Search among crystals of four elements for a given band gap

We screen 13 crystals of four elements for a band gap of 1.1 eV, within 0.1 eV, calculating one candidate after another with G0W0@PBE in VASP. The calculations use structures relaxed with PBE+D3(BJ).

For all candidates, the mean atomic mass is known beforehand:

| candidate | structure | mean atomic mass (u) |
|---|---|---|
| MgZnH4O4 | P2/m | 15.77 |
| W3MoTe2Se6 | Pmm2 | 114.71 |
| ScBiTe2Se | R3m | 117.62 |
| Li3Al2GaS6 | C2 | 28.07 |
| ZrPtSe2S2 | Pm | 84.73 |
| ZrHfSe2S2 | Cm | 81.96 |
| W3MoTe2Se6 | P3m1 | 114.71 |
| AgAsNF | R3m | 53.95 |
| ScInTeSe2 | R3m | 89.06 |
| Al2BAsN4 | Cm | 24.47 |
| LiInPCl | R3m | 47.05 |
| WMo3Te2S6 | Pm | 76.60 |
| AlB2PN2 | Cm | 17.93 |

Earlier results for crystals of four elements show that those with a higher mean atomic mass mostly have a smaller band gap, which guides the choice.

The first candidate is AlB2PN2, with a band gap of 1.8 eV. Too high, so we move to a higher mean atomic mass: Li3Al2GaS6, with 28.07 u, gives 3.5 eV. Li3Al2GaS6 takes the result further from the target, contrary to expectation from its mean atomic mass. Other factors matter, and the search continues. To lower the result, ZrPtSe2S2 is chosen for its higher mean atomic mass of 84.73 u. It gives 0.9 eV. A straight line through the last two points meets the target at a mean atomic mass of about 80.37 u, so ZrHfSe2S2 (81.96 u) is next. It gives 1.1 eV. This is within tolerance of the target, 1.1 eV, so this crystal is the one sought. The search took four runs.